Among 12 single layers, a crystal with an effective hole mass of 2.338 mₑ is sought, within a tolerance of 0.200 mₑ. Each candidate is calculated in turn, with r2SCAN+rVV10 in VASP.

For each candidate, the band gap is available from earlier work and is summarised here.

| candidate | band gap (eV) |
|---|---|
| Ag2WSe4 | 1.316 |
| BiSbTeSe2 | 1.131 |
| PtSnSe4 | 1.017 |
| NiH2O2 | 1.776 |
| GeO | 2.729 |
| ZrNCl | 2.197 |
| PbI2 | 2.946 |
| WMoO6 | 1.530 |
| Sb4Te2Se3S | 0.959 |
| Al3In3Te2Se4 | 1.921 |
| InSe | 2.051 |
| PbBi2Te4 | 1.313 |

In earlier work on single layers, crystals with a larger band gap have mostly shown a larger effective hole mass. The next candidate is chosen with this in mind.

1. The search began with WMoO6. Its effective hole mass came out as 1.154 mₑ.
2. The value lies below the target. The next calculation was for Al3In3Te2Se4, which has a larger band gap (1.921 eV), and the result was 0.282 mₑ.
3. Against expectation, Al3In3Te2Se4 gave a result further from the target. The band gap does not account for everything, and the search goes on. As the value is too low, the search moved to a larger band gap, choosing GeO (2.729 eV). The calculation gave 7.993 mₑ.
4. A linear estimate from the last two results placed the target at a band gap of about 2.136 eV. The nearest candidate left was ZrNCl (2.197 eV), which gave 2.287 mₑ.

This identifies the crystal in question, and no further candidates were examined.